Cd4SiSnO8 (P2/m): setting the lattice parameter c by changing the pressure

The target is a lattice parameter c of 9.89 Å for Cd4SiSnO8 (P2/m), with a tolerance of 0.01 Å. The pressure is varied, and each setting is calculated with MACE-MPA-0 in MACE 0.3.16. Only the values 0, 1.5, 3, 4.5 and 6 GPa can be sampled in the calculations.

The first run, at 0 GPa, gives 9.93 Å. The last value was too high. It is known that pressure usually shortens the lattice parameters. This points to 1.5 GPa as the next setting. The run gave 9.89 Å. This is within the tolerance of the target. The search ends here.